### Finding the share of Ti replaced by Sn that gives Ti3GeO8 (R3m) the required density

Target: a density of 2.56 g/cm³ for Ti3GeO8 (R3m), within 0.04 g/cm³. Setting varied: share of Ti replaced by Sn. Method: MACE-MPA-0 in MACE. Only the settings 0, 33.3, 66.7 and 100 % can be used here, so any value in between has to be judged from these runs.

At 100 %, the result is 2.78 g/cm³. Starting from an extreme setting, the first result was too high. Settings on that side are exhausted by definition, so we move inward to 66.7 %. The result there is 2.54 g/cm³. This is acceptably close to the target of 2.56 g/cm³, so the search is complete.